Determination of the strain along [0001] under uniaxial stress that sets the volume per atom of Mg5ZnTe6 (P-31m)

For Mg5ZnTe6 (P-31m), the strain along [0001] under uniaxial stress is varied until the volume per atom equals 25.84 Å³ within 0.03 Å³. Each run uses HISS+SOC in the unnamed plane-wave code. The settings at which a run can be performed are -2, -1, 0, +1 and +2 %, and no intermediate values are available.

Run 1 is made at 0 %. Result: 25.70 Å³.

With the result too low, the search turns to the side indicated by physics: stretching a crystal usually gives it more volume. Accordingly, +1 % is run next and returns 25.84 Å³. That lies within the tolerance, so no further run is needed. Total: two runs.